Which of 12 crystals that contain tellurium has a minimum direct gap of 3.1 eV, within 0.1 eV? We calculate the minimum direct gap one candidate at a time with PBE0@PBE in GPAW. The structures were relaxed beforehand with PBE.

We already have the mean atomic mass for each crystal, listed below.

| candidate | mean atomic mass (u) |
|---|---|
| Pb6Te2SeS3 (P2/m) | 139.5 |
| Ag6TeSI2 (C2) | 106.1 |
| Mg2Te3C2O3 (C2) | 50.3 |
| ZnCd2Te3 (I-4m2) | 112.2 |
| Zn4PTe2Br (Pmm2) | 78.4 |
| Pb8Te3Se4S (P3m1) | 149.3 |
| TeO3 (R-3c) | 43.9 |
| MgCdTeS (R3m) | 74.1 |
| Zn5CdTe6 (P3m1) | 100.4 |
| Na4TeO5 (P-1) | 30.0 |
| Sb2Te2Se (Cm) | 115.5 |
| Ge5Te3SeS (Cm) | 85.7 |

Among crystals that contain tellurium, mean atomic mass and minimum direct gap mostly move in opposite directions: a higher mean atomic mass tends to mean a smaller minimum direct gap. This guides our choice.

For ZnCd2Te3, the first candidate, the minimum direct gap is 2.1 eV. This is too low, so we pick a crystal with a lower mean atomic mass: MgCdTeS, at 74.1 u. It gives 2.1 eV. Since the result is too low, the next candidate has a lower mean atomic mass: Na4TeO5, at 30.0 u, giving 4.5 eV. A line through the last two points suggests a mean atomic mass of roughly 55.7 u. Among those left, Mg2Te3C2O3 is closest at 50.3 u and gives 2.6 eV. Fitting a straight line to the last two results points to about 45.0 u in mean atomic mass. Among those left, TeO3 is nearest with 43.9 u. Its result is 3.1 eV. That is the crystal we were after. The search ends.